At what thickness of a film with (001) faces does the surface energy of TiSi2 (Cmcm) reach 1.852 J/m², to within 0.005 J/m²? Calculations with PBEsol in Quantum ESPRESSO answer the question. The choice is limited, as the calculations can be carried out only at 3.6, 5.3, 7.1 and 8.9 Å.

We begin at 7.1 Å, which yields 1.880 J/m².

This is above the target, but one run alone cannot say in which direction to move. A second run at 5.3 Å gives 1.950 J/m².

The last step went the wrong way, so the next run is at 8.9 Å, on the other side. It gives 1.851 J/m².

This falls within the tolerance of the target, and the search ends after three runs.